We searched for the biaxial strain in the (001) plane that brought the in-plane stress of GaRu (CsCl type) to −2.900 GPa, within 0.500 GPa, using TM calculations performed with VASP 6.6.1. The grid of settings comprised -1.5, -0.75, +0.75 and +1.5 % only.

The first run, at −1.5 %, gave −4.988 GPa.
The run so far had given a value that was too low. The next setting, −0.75 %, was taken on the side indicated because more stretching needs more tensile stress. It yielded −2.995 GPa.
The value was within the tolerance, and the search was complete after two runs.